We want the share of As replaced by Sb at which GaIn5As6 (Cm) has a lattice parameter c of 8.566 Å, give or take 0.030 Å. I used r2SCAN in VASP to find it. Any run would have to use one of 0, 16.7, 50, 83.3 and 100 %.

Starting at 50 %, I got 8.856 Å.

That lies above the target. A second run at 16.7 % was needed to find the direction. It gives 8.665 Å.

The last step helped, but not enough. 0 %, further along, gives 8.545 Å.

This one is within the tolerance. The search is finished.

I have put every run in the table below, in order.

```
share replaced (%),c (Å)
50,8.856
16.7,8.665
0,8.545
```